To find the pressure that brings the lattice parameter a of TaVO5 (Pm) to 3.662 Å (within 0.008 Å), I ran a series of PBE calculations in CP2K 2026.2. I can only run the calculations at 0, 5, 10 and 15 GPa, so the answer has to come from one of those settings.

I started at 10 GPa and got 3.707 Å. The current value is too high. I went to 15 GPa because pressure usually shortens the lattice parameters, and that run returned 3.667 Å. That falls inside the tolerance, and the search took two runs in total.